## Band gap of Sn4Se3S5 (Cm) as a function of biaxial strain in the (001) plane

For Sn4Se3S5 (Cm), the question is which biaxial strain in the (001) plane gives a band gap of 0.74 eV within 0.01 eV. Each run is a PBE+D3(BJ) calculation in VASP. The entries for this crystal cover 0, +0.75, +1.5 and +2.25 % and no other settings.

The first run, at 0 %, gives 0.87 eV. Because the first run, at the end of the range, gave too high a value, all remaining candidates lie on one side. The next is +0.75 %, with a result of 0.81 eV.

A linear estimate through the last two points gives about +1.63 %, so the next run is at +1.5 %. It yields 0.74 eV. This value is close enough to 0.74 eV, so no further runs are needed. Total: three runs.